For GaCuW2O8 (P2), we search for the strain along [001] under uniaxial stress that gives a volume per atom of 10.568 Å³, within 0.008 Å³. Each run uses PBEsol in the unnamed plane-wave code. The workflow accepts only -3.6, -2.4, -1.2 and 0 % as settings, so the answer has to come from this list.

Our first run uses 0 % and returns 10.629 Å³. The current value is too high. Physics tells us that stretching a crystal usually gives it more volume. On that basis we pick -1.2 % next and get 10.591 Å³. Fitting a straight line to the last two runs puts the target near -1.9 %. We take -2.4 %, the closest setting, which yields 10.553 Å³. We find no setting that hits 10.568 Å³. The results for -2.4 % and -1.2 % sit on either side of it, both outside the tolerance. Of the two, -2.4 % is closer, with 10.553 Å³. A straight line through both results crosses 10.568 Å³ near -1.9 %.